For InSi (I-4m2), we search for the pressure that brings the Fermi velocity to 10.484 ×10⁵ m/s, within 0.009 ×10⁵ m/s. Each run uses PBEsol in VASP. Only the settings 0, 0.5, 1, 1.5 and 2 GPa are available for a run, and the search stays within them.

A first run at 2 GPa returns 10.580 ×10⁵ m/s. The search starts at the end of the available range, but the value there is too high. As a result, every remaining candidate lies on one side, and 1.5 GPa comes next. It yields 10.535 ×10⁵ m/s.

From a straight line through the last two points, the target lies at about 0.93 GPa. The nearest setting, 1 GPa, gives 10.488 ×10⁵ m/s. The search ends after three runs, at 1 GPa, where the value of 10.488 ×10⁵ m/s meets the target of 10.484 ×10⁵ m/s.

We now gather the runs described so far into one table, keeping the order in which they are carried out.

```
pressure (GPa)  mean Fermi velocity (×10⁵ m/s)
2                                       10.580
1.5                                     10.535
1                                       10.488
```